For BP (zinc blende), the biaxial strain in the (001) plane is sought at which the Poisson's ratio equals 0.152 within 0.003. The search uses PBEsol as implemented in Quantum ESPRESSO. The available runs are restricted to -3, -1.5, 0, +1.5 and +3 %.

Run one is made at 0 % and gives 0.135. That is too low, but which way to go is not yet known from one run. A trial at -3 % gives 0.166. A straight line through the last two runs reaches the target at about -1.6 %. The nearest available setting is -1.5 %, which gives 0.150. This falls within tolerance, so the search is complete after three runs.

The table below gives each of the runs described above, in the order in which they were completed.

| strain (%) | Poisson's ratio |
|---|---|
| 0 | 0.135 |
| -3 | 0.166 |
| -1.5 | 0.150 |